At what strain along [010] under uniaxial stress does the volume per atom of Ge3SnO8 (Immm) reach 10.221 Å³, within 0.010 Å³? Calculations with PBEsol in VASP answer this. The settings that can be computed are -0.8, 0, +0.8 and +1.6 %.

Starting at 0 % gives a value of 10.131 Å³.
So far the result is too low. Since stretching a crystal usually gives it more volume, the search moves to +1.6 %. The value there is 10.253 Å³.
Between 0 % and +1.6 % the value crosses the target. +0.8 % is chosen from that interval. The result there is 10.191 Å³.
The target of 10.221 Å³ is bracketed by +0.8 % and +1.6 %. These are adjacent settings. Neither result lies within the tolerance. +0.8 % gives the closest value, 10.191 Å³. On a straight line between the two, the target is reached at about +1.19 %.

The following table collects the runs discussed above, from first to last.

```
strain (%)  volume per atom (Å³)
0                         10.131
1.6                       10.253
0.8                       10.191
```